Search over the pressure for a target lattice parameter a of LiBr (rock salt)

Calculations with PET-MAD-S 1.6 in UPET 0.3.1 were used to establish the pressure at which LiBr (rock salt) attained a lattice parameter a of 5.3363 Å, with a tolerance of 0.0100 Å. The grid of settings comprised 0, 1.5, 3 and 6 GPa only.

The search began at 0 GPa, where the value was 5.4694 Å. The result was too high. It is known that pressure usually shortens the lattice parameters. The search therefore moved to 1.5 GPa, and this run gave 5.3804 Å.

The change was in the right direction but insufficient. Continuing to 6 GPa gave 5.2018 Å. The straight line through the previous two runs crossed the target at about 2.6 GPa. At 3 GPa, the setting nearest to this, the value was 5.3086 Å. Although the target of 5.3363 Å fell between the results of the adjacent settings 1.5 GPa and 3 GPa, neither was within the tolerance. The nearest result was 5.3086 Å, obtained with 3 GPa. Interpolating linearly gave an estimate of about 2.4 GPa for the target.